Among 10 crystals of three elements, we look for one whose mean nearest-neighbour distance comes to 2.79 Å, with a tolerance of 0.01 Å. We compute the mean nearest-neighbour distance candidate by candidate, using EAM in LAMMPS 22 Jul 2025.

The table below lists the known mean atomic mass of each candidate.

| candidate | structure | mean atomic mass (u) |
|---|---|---|
| Fe3Co4Ni5 | Pmmm | 58.1 |
| CoNi6Pt | P4/mmm | 75.8 |
| ZrCu6Mo | Pmm2 | 71.1 |
| Au2PdPt | P2/m | 173.9 |
| Ta2W2Mo | Fmm2 | 165.1 |
| Fe2Co5Cu3 | P3m1 | 59.7 |
| FeAgPd6 | P4/mmm | 100.3 |
| CoNi6Pt | R-3m | 75.8 |
| AlCu2Ag2 | Immm | 74.0 |
| TiCuAg2 | P3m1 | 81.8 |

The choice follows a trend from earlier results. In crystals of three elements, the mean nearest-neighbour distance is mostly larger when the mean atomic mass is higher.

1. We start with ZrCu6Mo, whose mean nearest-neighbour distance comes out at 2.55 Å.
2. The value falls short of the target. We therefore try Ta2W2Mo, which has a higher mean atomic mass of 165.1 u, and obtain 2.75 Å.
3. Since the last value is too low, the next candidate is Au2PdPt, with a higher mean atomic mass of 173.9 u. We obtain 2.79 Å.

The result for Au2PdPt, 2.79 Å, meets the target, and we stop after three runs.